Searching crystals that contain titanium for a chosen density of states near the Fermi level

Among 9 crystals that contain titanium, we look for a density of states near the Fermi level of 0.29 states/eV per atom, within 0.02 states/eV per atom. Calculations with PBEsol in the unnamed plane-wave code handle one candidate at a time. Earlier calculations already give the mean nearest-neighbour distance of each candidate. The table below lists them.

```
candidate   structure  mean nearest-neighbour distance (Å)
TiNbCu2          Pmmm                                2.651
TiTaAlMo         P4mm                                2.729
TiNbMoC2          R3m                                2.117
TiNbC2         P4/mmm                                2.182
LaTiGa4        P6/mmm                                2.668
Hf3TiN4         P-6m2                                2.211
TiAl        CsCl type                                2.733
Hf2TiVN4       I4/mmm                                2.169
HfTiMo2Si4       C2/m                                2.519
```

Earlier results for crystals that contain titanium show a pattern. Those with a larger mean nearest-neighbour distance mostly have a higher density of states near the Fermi level. That helps steer the search.

Starting with LaTiGa4, we get 0.63 states/eV per atom.

That is too high, so the next candidate should have a smaller mean nearest-neighbour distance. The choice is HfTiMo2Si4, whose mean nearest-neighbour distance is 2.519 Å. It gives 0.30 states/eV per atom.

This crystal matches 0.29 states/eV per atom closely enough. The search is over.